Finding the biaxial strain in the (0001) plane at which SnSe2 (CdI2 type) reaches a target density

To locate the biaxial strain in the (0001) plane at which SnSe2 (CdI2 type) attains a density of 6.03 g/cm³ within 0.01 g/cm³, we performed PBE+D3(BJ) calculations in VASP at several settings. The setup permits computations at -1, 0, +1 and +2 %, and no further settings are included in the series.

At +1 %, the starting point of the search, the result is 5.94 g/cm³. As the current result is too low and stretching a crystal usually lowers its density, the search continues on the side this indicates, with 0 %. That run gives 5.98 g/cm³.

A linear estimate based on the two latest runs puts the target near -1.2 %. Running at -1 %, the nearest available setting, we obtain 6.04 g/cm³. The target of 6.03 g/cm³ is thus met within the tolerance, which concludes the search.